**SiSn (Pmma): strain along [001] under uniaxial stress required for a target volume per atom**

For SiSn (Pmma), the aim is a volume per atom of 26.69 Å³, within 0.01 Å³, by adjusting the strain along [001] under uniaxial stress. Each run is calculated with GFN1-xTB in tblite. Calculations are available only at -3, -2, -1 and 0 %.

The search starts at 0 %, which gives 26.90 Å³. The result is too high, and because stretching a crystal usually gives it more volume, the search moves to -2 %, where the value is 26.76 Å³.

A straight line through the last two runs reaches the target at about -3.0 %. The nearest available setting, -3 %, gives 26.69 Å³. With this value inside the tolerance, no further runs are needed.

All runs are collected in the table below, in chronological order.

```
strain (%)  volume per atom (Å³)
0                          26.90
-2                         26.76
-3                         26.69
```